At what biaxial strain in the (001) plane does the in-plane stress of Ta3VO8 (P2/m) come to −2.6 GPa, within 0.5 GPa? I answered this with PBE calculations in VASP. Because the available runs cover just -2, -1, +1 and +2 %, the question can only be answered to the resolution of these settings.

The search began with a run at +2 %, giving 4.4 GPa.

It is known that more stretching needs more tensile stress. As the result up to this point was too high, this pointed towards +1 %, which gave 2.3 GPa.

A linear estimate based on the last two runs gives about −1.3 %. The nearest available setting is −1 %, and there the result is −2.4 GPa.

This is close enough to −2.6 GPa to meet the tolerance, and so the search ended.